The aim is a crystal with a minimum direct gap of 0.50 eV, within 0.09 eV, chosen from 8 crystals that contain germanium. Candidates are calculated one by one with PBEsol in VASP.

I already know the mean atomic mass of all candidates. Here it is:

```
candidate	structure	mean atomic mass (u)
Si2Ge3SnN8	Pm	36.06
HfSiGeSnO8	Pmmm	43.83
Si2GeSnS8	P2	42.00
Ge3SnO8	C2	38.72
Mg2GeH2O5	Imm2	20.33
Zn2GeO4	I-42d	38.20
CsGeBr3	cubic perovskite	89.05
Si3GeO8	R-3	23.74
```

Earlier results for crystals that contain germanium show that those with a higher mean atomic mass mostly have a smaller minimum direct gap. I use this to guide my choice.

I start with Mg2GeH2O5, whose minimum direct gap comes out at 3.86 eV. Too high, then. I move to CsGeBr3, whose mean atomic mass is higher at 89.05 u, and get 0.32 eV. The result is too low. The next candidate should have a lower mean atomic mass, so I take HfSiGeSnO8, with 43.83 u, and obtain 1.41 eV. After three runs, I have to stop the search here. From the results so far and the rule that guided it, the crystal I want should have a mean atomic mass between 43.83 u and 89.05 u, but none of the candidates I have not yet tried falls in that range. The closest I came was CsGeBr3, with 0.32 eV.